Candidates among crystals that contain zirconium for a specified band gap

Question: which of 12 crystals that contain zirconium reaches a band gap of 4.3 eV, within 0.2 eV? I compute candidates one by one using PBEsol in VASP 6.6.1.

Known mean nearest-neighbour distances from earlier calculations, one per candidate:

\begin{tabular}{lr}
\hline
candidate & mean nearest-neighbour distance (Å) \\
\hline
ZrHfTiSnO8 (C222) & 2.009 \\
ZrTi2O6 (C2) & 1.824 \\
ZrPdP2 (P4/nmm) & 2.576 \\
Zr4C3N (R-3m) & 2.301 \\
BaCaZrSnO6 (F-43m) & 2.223 \\
Zr3MoC4 (C2/m) & 2.250 \\
ZrSi3O8 (C222) & 1.806 \\
ZrNiSi (Pnma) & 2.459 \\
ZrAuSiAs (P4/nmm) & 2.706 \\
ZrSiO4 (I4\_1md) & 1.806 \\
Zr2HfTiO8 (Immm) & 2.012 \\
ZrFe2PbO6 (R3) & 2.010 \\
\hline
\end{tabular}

For crystals that contain zirconium, earlier results show mean nearest-neighbour distance and band gap mostly moving in opposite directions: a larger mean nearest-neighbour distance usually means a smaller band gap. I pick candidates accordingly. First, Zr4C3N: 0.0 eV. The result is below the target. Next is ZrSi3O8, whose mean nearest-neighbour distance is smaller at 1.806 Å. It gives 4.3 eV. This is the crystal I was looking for, so the search ends here.